# Search for the biaxial strain in the (010) plane at which Y2GeSnO7 (Cm) reaches a given minimum direct gap

The search looks for the biaxial strain in the (010) plane that brings the minimum direct gap of Y2GeSnO7 (Cm) to 3.418 eV within 0.006 eV, using PBE calculations in VASP 6.6.1. Runs are possible only at -2.25, -1.5, -0.75 and 0 %.

A first run at 0 % yields 3.365 eV. The first run was made at an end of the range, and its value falls short of the target. This leaves settings on one side only, and -1.5 %, run next, gives 3.431 eV. The target lies between the results at -1.5 % and 0 %, so the next run is at -0.75 %, between them. It gives 3.401 eV. Between -1.5 % and -0.75 %, two neighbouring settings, the result passes 3.418 eV without either run falling within the tolerance. The best available setting is -1.5 %, with 3.431 eV, and a linear estimate puts the target at about -1.18 %.

Each run from this workflow appears below, in the sequence in which it was made.

```
strain (%)  minimum direct gap (eV)
0                             3.365
-1.5                          3.431
-0.75                         3.401
```